### The density of TiGa (P4/mmm) as the biaxial strain in the (001) plane is varied

Using PBEsol in CP2K, we searched for the biaxial strain in the (001) plane at which TiGa (P4/mmm) has a density of 6.280 g/cm³, within 0.008 g/cm³. Only 0, +0.8, +1.6 and +2.4 % are available as settings for the runs.

Starting at 0 %, we obtain 6.431 g/cm³. It is known that stretching a crystal usually lowers its density. The result so far was too high, so the next setting was +1.6 %. This gave 6.324 g/cm³. A straight line through the last two runs points to about +2.26 %. The run at +2.4 %, the nearest setting, gives 6.279 g/cm³. This is within the tolerance, and the search ends.